Candidates for a given elastic constant C11 among crystals that contain silicon

Among 9 crystals that contain silicon, a crystal with an elastic constant C11 of 161.12 GPa, within 5.00 GPa, is sought. Candidates are calculated one after the other with PET-OMAD-S in UPET 0.3.1.

The following table lists the volume per atom of the candidates, taken from earlier calculations.

```
candidate              volume per atom (Å³)
NbWSiC (R3m)                          13.31
Hf2Si2PBr (P4mm)                      17.19
SiGe (rock salt)                      17.27
TaSiGe2 (P-4m2)                       22.64
BaMg2Si2 (I4/mmm)                     23.25
Ga2PdSi2 (P-3m1)                      17.19
ScAuSi (half-Heusler)                 19.11
Na4HgRh2Si (R3m)                      17.78
Si9Sn (I-4m2)                         21.26
```

Among crystals that contain silicon, a larger volume per atom has mostly been found together with a lower elastic constant C11 in earlier results. The choice of the next candidate is guided by this.

A first calculation was made for NbWSiC, giving 208.20 GPa. Since the result was too high, Hf2Si2PBr was chosen next for its larger volume per atom of 17.19 Å³. A value of 208.33 GPa was obtained. Contrary to the rule of thumb, Hf2Si2PBr gave a value further from the target, which shows that the volume per atom does not decide the matter alone. The search was then continued. Since the result was too high, ScAuSi was chosen next for its larger volume per atom of 19.11 Å³. A value of 160.99 GPa was obtained. With this result, the crystal sought is identified, and the search is stopped.